This page tracks a search through 10 crystals of space group I4/mmm for a longitudinal speed of sound of 7.986 km/s within 0.200 km/s, with each candidate calculated separately in the unnamed plane-wave code at the PBE level. Below, each candidate is shown with its mean atomic mass, known beforehand.

| candidate | mean atomic mass (u) |
|---|---|
| TaAl3 | 65.5 |
| ZrAl3 | 43.0 |
| SnPb6Se7 | 136.8 |
| Ca | 40.1 |
| Y2AlIn5 | 97.4 |
| Sc4GaN5 | 32.0 |
| HfAl3 | 64.9 |
| Zr3NbO8 | 41.2 |
| Sc4InN5 | 36.5 |
| TiAl3 | 32.2 |

The choice is guided by a pattern seen in earlier results for crystals of space group I4/mmm: a higher mean atomic mass mostly comes with a lower longitudinal speed of sound. Starting with HfAl3, the longitudinal speed of sound is 5.848 km/s. Because the result is too low, we choose Sc4GaN5 next, whose mean atomic mass of 32.0 u is lower. Its value is 9.030 km/s. The linear estimate from the last two results is a mean atomic mass of about 42.8 u, so we take ZrAl3, whose mean atomic mass of 43.0 u is nearest among those left. It gives 7.253 km/s. From a straight line through the previous two points, the target should correspond to a mean atomic mass near 38.5 u. Ca, with 40.1 u, is the closest candidate left and comes out at 4.219 km/s. Contrary to the rule of thumb, Ca takes us further from the target, which shows that the mean atomic mass alone does not decide the outcome. We carry on from here. Because the result is too low, we choose TiAl3 next, whose mean atomic mass of 32.2 u is lower. Its value is 8.053 km/s. With this result the search is complete, as this crystal is the one we set out to find.